Finding a crystal with a chosen effective electron mass among crystals that contain germanium

The target is an effective electron mass of 0.381 mₑ, within 0.040 mₑ. The candidates are 13 crystals that contain germanium. One candidate at a time is calculated with MS2 in VASP 6.6.1. These calculations start from structures relaxed with r2SCAN.

Earlier calculations provide the minimum direct gap for all candidates. The table gives them.

```
candidate,structure,minimum direct gap (eV)
Mg2GeSnS6,R3,1.7
Sr2Ge,Pnma,0.6
Ge3Sn3N8,R-3m,0.7
Si3Ge3N8,P31c,4.0
Li4SiGeS6,P1,3.3
Hf2SiGeO8,I-4,5.1
Si5GeN8,Pm,4.7
Ag4SiGeS6,P1,1.2
Zn2SiGeP4,Pc,1.7
Cu4SiGeS6,P1,0.7
SiGeSn2O8,I-4,2.1
ZrHf2GeO8,C2/m,2.7
Y2Ge2O7,C2/m,4.4
```

Among crystals that contain germanium, a larger minimum direct gap mostly goes with a larger effective electron mass. This rule comes from earlier results. It is used to pick the next candidate.

Candidate one is Ge3Sn3N8. The calculated value is 0.134 mₑ. The result falls short. Next comes Mg2GeSnS6, with a larger minimum direct gap of 1.7 eV. The calculation gives 0.206 mₑ. If the last two results are joined by a straight line, the target corresponds to a minimum direct gap of roughly 4.1 eV. Among those not yet calculated, Si3Ge3N8 (4.0 eV) is nearest, and the result is 0.354 mₑ. With this result the search is complete after three runs. This crystal is the answer.